I looked for the biaxial strain in the (0001) plane at which SiGe7 (P3m1) has a strain normal to the plane of -0.16 %, allowing 0.03 % either way, and used PBE in VASP for every run. The available settings are -1, -0.5, +0.5 and +1 %. No runs are possible between or beyond these values.

At -1 %, the first run gave 0.32 %.
The value so far is too high. Since a crystal that is stretched in a plane usually gets thinner across it, I moved to +0.5 %, which gave -0.15 %.
Since this lies within the tolerance, no further runs were needed. The search took two runs in total.